This search looks for the share of Ag replaced by Pd at which the bulk modulus of Ag5Hg4 (I4/mmm) comes to 86.5 GPa, to within 2.0 GPa. MACE-MPA-0 calculations, run in MACE 0.3.16. Runs are possible only at 20, 60, 80 and 100 %.

First run at 80 % gives 89.8 GPa. The value is above target. To find the direction, a second run at 20 % gives 68.0 GPa. Next setting 60 %, between 20 % and 80 %. Result: 82.3 GPa. The search ends without a match. The target of 86.5 GPa falls between the results for 60 % and 80 %, two neighbouring settings, and both miss the tolerance. 80 % comes closest, with 89.8 GPa. Linear interpolation puts the target near 71 %.